The task is to find which of 10 films with (11-20) faces has a surface energy of 2.093 J/m², within 0.040 J/m². The surface energy is calculated with PBE in VASP, one candidate at a time.

The table below lists the mean nearest-neighbour distance of each candidate, as known from earlier calculations.

| candidate | crystal structure | film | mean nearest-neighbour distance (Å) |
|---|---|---|---|
| AlGaInN3(11-20) | P3m1 | 4.9 Å | 1.9022 |
| Ga3In2As5(11-20) | R3m | 4.2 Å | 2.4771 |
| SrZn2As2(11-20) | P-3m1 | 6.4 Å | 2.6220 |
| MnCuSe2(11-20) | R-3m | 7.4 Å | 2.3848 |
| IrTe2(11-20) | CdI2 type | 9.8 Å | 2.6039 |
| MgScGaO4(11-20) | R3m | 6.7 Å | 1.9399 |
| BN(11-20) | wurtzite | 5.1 Å | 1.4666 |
| CoPtO2(11-20) | R-3m | 8.6 Å | 1.9124 |
| AlCuAg(11-20) | R3m | 5.7 Å | 2.5195 |
| GaInP2(11-20) | P3m1 | 8.1 Å | 2.4052 |

Within films with (11-20) faces, earlier results show a larger mean nearest-neighbour distance mostly paired with a lower surface energy, and this is what guides the choice here.

Starting with AlCuAg(11-20), we find a surface energy of 0.992 J/m². Since the value is too low, the next candidate is AlGaInN3(11-20), with a smaller mean nearest-neighbour distance of 1.9022 Å. Its result is 1.536 J/m². The value falls short, so we pick BN(11-20), whose mean nearest-neighbour distance is smaller at 1.4666 Å. It yields 2.092 J/m². Since the result is within the tolerance, the search has found its crystal.